Search for the biaxial strain in the (001) plane that gives Ba2TiSnO6 (P4/mmm) a target minimum direct gap

At which biaxial strain in the (001) plane does Ba2TiSnO6 (P4/mmm) have a minimum direct gap of 2.396 eV? A deviation of up to 0.030 eV is accepted. The search uses PBE calculations run in VASP. No runs can be made at settings other than 0, +1.5, +3 and +4.5 %.

The first setting is +3 %. It yields 2.219 eV.

This is below the target. A second point is needed to see the trend. It is taken at +1.5 % and gives 2.396 eV. The target of 2.396 eV is met within the tolerance. The search stops here.